We want a crystal among 16 crystals of two elements whose longitudinal speed of sound is 6.451 km/s to within 0.200 km/s. Each candidate is calculated separately with MACE-MPA-0 in MACE.

The mean nearest-neighbour distance of every candidate is known from earlier calculations and listed below.

```
candidate     structure  mean nearest-neighbour distance (Å)
Fe3Ge        Cu3Au type                                 2.58
NiAg               R-3m                                 2.74
SnO2           I4_1/amd                                 2.08
ScN           rock salt                                 2.26
PdPt3        Cu3Au type                                 2.80
MgO            wurtzite                                 1.99
NaIn2            I4/mmm                                 3.32
Fe3Co2             C2/m                                 2.46
Mg2Si      antifluorite                                 2.75
Al3Fe        Cu3Au type                                 2.70
HfO2             P2_1/c                                 2.08
NaPb             P4/mmm                                 3.42
Zr3N4             Fd-3m                                 2.14
FeRu7             Fm-3m                                 2.69
B6Sb               R-3m                                 1.84
VGa2             P6_222                                 2.60
```

In earlier results on crystals of two elements, the longitudinal speed of sound was mostly lower for those with a larger mean nearest-neighbour distance. This trend guides the choice.

The search starts with MgO, which yields 8.222 km/s. Since the value exceeds the target, we pick Fe3Co2, with a larger mean nearest-neighbour distance of 2.46 Å. Its result is 6.385 km/s. This crystal is the match, and the search concludes.